For KLaSn2O6 (P4/mmm), the volume per atom is to reach 13.671 Å³, within 0.030 Å³. The biaxial strain in the (100) plane needed for this is found with MACE-MPA-0 calculations in MACE. The calculations cover only the settings -1.6, -0.8, 0, +0.8 and +1.6 %.

The first setting is -1.6 %. It gives 13.515 Å³.

So far the value is too low. It is known that stretching a crystal usually gives it more volume. The search therefore moves to 0 %, which gives 13.815 Å³.

A straight line through the last two runs reaches the target at about -0.77 %. The nearest setting available is -0.8 %. It gives 13.664 Å³.

The result is close enough to the target. The search took three runs.